At what pressure does CoPd3Si2Ge2 (Pm) attain a volume per atom of 14.15 Å³, to within 0.03 Å³? Calculations with PBEsol in GPAW are used to answer this. Calculations are available only at the following settings: 0, 3, 6 and 9 GPa.

The first run, at 6 GPa, gives 13.92 Å³.

So far the value is too low. It is known that pressure lowers the volume per atom. The search therefore moves to 0 GPa, and the result is 14.39 Å³.

A straight line through the last two results reaches the target at about 3.1 GPa. The nearest available setting, 3 GPa, gives 14.14 Å³.

The run at 3 GPa gives 14.14 Å³, which lies within the tolerance. The search thus ends after three runs.